**Finding the biaxial strain in the (001) plane at which GaIn3SbAs3 (Pmm2) reaches a target mean nearest-neighbour distance**

This search varies the biaxial strain in the (001) plane for GaIn3SbAs3 (Pmm2) until its mean nearest-neighbour distance comes within 0.001 Å of 2.590 Å. Each run uses LDA in SIESTA. Runs are possible only at -1, 0, +1 and +2 %.

A run at 0 % opens the search with 2.599 Å. Because stretching a crystal usually moves its atoms apart, a value that is too high calls for a step toward -1 %. That run yields 2.590 Å. The value falls within the tolerance. No further run is needed.